Using r2SCAN in GPAW 26.7.0, we search for the biaxial strain in the (001) plane that gives WMoO6 (Fm-3m) an in-plane stress of −9.60 GPa, within 2.00 GPa. Calculations were possible only at -2.4, -1.2, +1.2 and +2.4 %.

Our first run is at −2.4 %, and it comes out at −18.26 GPa. The value so far is too low. Since more stretching needs more tensile stress, the next setting should lie on the side that corrects this, so we try +1.2 %, which gives 6.92 GPa. The straight line through the last two points meets the target at roughly −1.2 %. At −1.2 %, the closest available setting, the result is −8.37 GPa. Since the result now agrees with the target within the tolerance, no further runs are needed.